Among 11 crystals of the CdI2 type, we want the one that reaches a minimum direct gap of 2.87 eV, within 0.07 eV. We compute the minimum direct gap with HSE06+D3(BJ) in VASP, one crystal after another. Before these calculations, we relax the crystal structures with a different method, r2SCAN+D3(BJ). Here is the mean atomic mass for all the candidates, known before we begin:

```json
[
  {"candidate": "NiO2", "mean atomic mass (u)": 30},
  {"candidate": "HfSe2", "mean atomic mass (u)": 112},
  {"candidate": "SiSe2", "mean atomic mass (u)": 62},
  {"candidate": "ZrS2", "mean atomic mass (u)": 52},
  {"candidate": "PtS2", "mean atomic mass (u)": 86},
  {"candidate": "PtO2", "mean atomic mass (u)": 76},
  {"candidate": "SiO2", "mean atomic mass (u)": 20},
  {"candidate": "SiS2", "mean atomic mass (u)": 31},
  {"candidate": "PdO2", "mean atomic mass (u)": 46},
  {"candidate": "SnS2", "mean atomic mass (u)": 61},
  {"candidate": "GeS2", "mean atomic mass (u)": 46}
]
```

For crystals of the CdI2 type, earlier results tell us something useful: when the mean atomic mass is higher, the minimum direct gap is mostly smaller. So we let the mean atomic mass steer the search.

We try SiSe2 first and find 1.87 eV. Since we're below the target, we try PdO2, with its lower mean atomic mass of 46 u. It gives 2.84 eV. That is the one we want, so we stop the search after two runs.